## Matching a given band gap among crystals of four elements

Which of 14 crystals of four elements has a band gap of 2.6 eV, within 0.2 eV? To answer this, the band gap is computed for each candidate in turn, with r2SCAN+D4 in the unnamed code. For each candidate, the formation energy has been determined in earlier calculations:

| candidate | formation energy (eV/atom) |
|---|---|
| Zn2Cd2SeS3 (R3m) | −0.88 |
| ZnAlGaO4 (Imma) | −2.50 |
| Ga3InSe2S2 (P3m1) | −0.72 |
| CuAgAs2Se2 (Pmn2_1) | −0.11 |
| Al4TeSe2S (P3m1) | −0.74 |
| LiH3CS3 (Pna2_1) | −0.30 |
| GaIn2Sb2As (P3m1) | −0.24 |
| NaH3SO5 (Cc) | −1.48 |
| AlIn2AsP2 (P3m1) | −0.45 |
| Ga2Ag2Se3S (P3m1) | −0.12 |
| InAg2BS4 (I-4) | −0.51 |
| Zn2AlAgS4 (I-42m) | −0.99 |
| Ag4Bi4Se7S (R3m) | −0.33 |
| Zn2GaPN4 (I-4) | −0.66 |

Previous results for crystals of four elements show formation energy and band gap varying in opposite directions in most cases, those with a higher formation energy having a smaller band gap. This was used to direct the search.

Starting with InAg2BS4, the calculated value is 1.5 eV. Since the result is too low, Zn2Cd2SeS3 is chosen next for its lower formation energy of −0.88 eV/atom. Its calculated value is 1.6 eV. This result is too low, so a crystal with a lower formation energy is taken next: NaH3SO5, with −1.48 eV/atom. It gives 6.3 eV. From the last two results, a linear estimate gives a formation energy of roughly −1.01 eV/atom. The nearest remaining candidate, Zn2AlAgS4, has −0.99 eV/atom and gives 2.5 eV. As the result lies within the tolerance, the search ended with this crystal.